Which of the crystals that contain palladium has the wanted maximum zone-centre phonon frequency without LO shift

Which of 15 crystals that contain palladium has a maximum zone-centre phonon frequency without LO shift of 549.8 cm⁻¹, within 20.0 cm⁻¹? To find out, we calculate the maximum zone-centre phonon frequency without LO shift with SevenNet-0 in SevenNet 0.13.0 for one candidate after another.

Each candidate's mean atomic mass is known in advance and appears in the table below.

```
candidate   structure  mean atomic mass (u)
Ni2PdRuSi4         Pm                  54.7
Pd2SiGe        P2_1/m                  78.4
NiPdB          Pmn2_1                  58.6
CsRbPdIBr5       Imm2                  94.6
MgPd2Pt5       I4/mmm                 151.6
MnNi2Pd        I4/mmm                  69.7
ZnPdO2           Pmna                  50.9
AgAuPd2Sn2      P-3m1                 125.9
Zr6ZnPd          Pm-3                  89.9
PdIrSiGe           Pm                  99.8
InAuPdSn         P3m1                 134.2
NiAg4PdSn2         Pm                 104.3
PdIrGe         P4/nmm                 123.8
Co3Pd            Imm2                  70.8
In2CuAg4Pd       Pmm2                 103.9
```

Earlier results for crystals that contain palladium show that those with a higher mean atomic mass mostly have a lower maximum zone-centre phonon frequency without LO shift. This guides the choice of the next candidate.

For the first candidate, Pd2SiGe, the maximum zone-centre phonon frequency without LO shift comes out as 296.8 cm⁻¹. Too low. Moving to a lower mean atomic mass, the search takes ZnPdO2, at 50.9 u, which returns 546.6 cm⁻¹. This is the crystal we were looking for, and the search ends here.